Finding the biaxial strain in the (001) plane that gives BaS (rock salt) a target Young's modulus

We search for the biaxial strain in the (001) plane at which the Young's modulus of BaS (rock salt) reaches 61.6 GPa within 0.5 GPa, computing each run with PBEsol in Quantum ESPRESSO. Runs are possible only at -2, -1, 0, +1 and +2 %, and the search therefore stays within this set.

We begin with a run at 0 %. It gives 66.8 GPa. Too high. A single run gives no direction, so we add a run at +1 %, which yields 64.4 GPa.

The last two runs define a line that meets the target at roughly +2.2 %. We take the nearest setting, +2 %, and get 61.9 GPa. That meets the tolerance, so no further run is needed.

The following table records each run in the sequence in which it takes place.

<table>
<tr><th>strain (%)</th><th>Young's modulus (GPa)</th></tr>
<tr><td>0</td><td>66.8</td></tr>
<tr><td>1</td><td>64.4</td></tr>
<tr><td>2</td><td>61.9</td></tr>
</table>